Screening minimum optical phonon frequencies of crystals of two elements

This entry looks for a minimum optical phonon frequency of 68.1 cm⁻¹, to within 7.0 cm⁻¹, among 12 crystals of two elements, calculating one candidate at a time with PBE in Quantum ESPRESSO 7.5. Known bulk moduli of the candidates, taken from earlier calculations:

```
candidate,bulk modulus (GPa)
RuSb2 (Pnnm),116
AlN (wurtzite),193
CrSi2 (P6_422),196
Si3N4 (P6_3/m),233
Li3P (P6/mmm),29
ZrHf (R-3m),96
FePd3 (Cu3Au type),171
NbN (WC type),314
Ag2O (Pn-3m),70
RbF (P6_3/mmc),20
AlAs (wurtzite),67
LiGa2 (fluorite),35
```

Within crystals of two elements, earlier results mostly pair a higher bulk modulus with a higher minimum optical phonon frequency. The selection follows this.

Starting with CrSi2, the result is 202.3 cm⁻¹. Too high. Next is ZrHf, which has a lower bulk modulus (96 GPa), giving 63.7 cm⁻¹. That matches the target within tolerance, and the search ends with this crystal.